The question addressed here is at which biaxial strain in the (001) plane the mean nearest-neighbour distance of ZrHf4Pb5O15 (Cmm2) comes to 2.158 Å within 0.001 Å. Calculations with MACE-MPA-0 in MACE provide the answer. Runs can be carried out at -1, 0, +1 and +2 %, and at no other setting.

The search begins at 0 %, where the result is 2.151 Å. The value obtained so far is too low. Since stretching a crystal usually moves its atoms apart, the next run uses +2 %, which gives 2.158 Å. The result therefore matches the target of 2.158 Å within the tolerance, and no further runs are needed.